### Finding the strain along [001] under uniaxial stress that gives Ni2SiGe (Pmn2_1) a chosen uniaxial stress

Which strain along [001] under uniaxial stress gives Ni2SiGe (Pmn2_1) a uniaxial stress of 2.422 GPa, within 0.300 GPa? We answer this with PBE calculations in VASP. We treat the settings as a discrete list: -2.4, -1.2, +1.2 and +2.4 %. A run at any value outside this list is not possible.

Our first setting is +2.4 %. It gives 3.132 GPa. The last value is too high, and more stretching needs more tensile stress. So we step to +1.2 %, where the calculation returns 1.674 GPa. No available setting meets the tolerance. The target of 2.422 GPa falls between +1.2 % and +2.4 %, of which +2.4 % comes closer with 3.132 GPa. Interpolating linearly between them, we expect the target at roughly +1.8 %.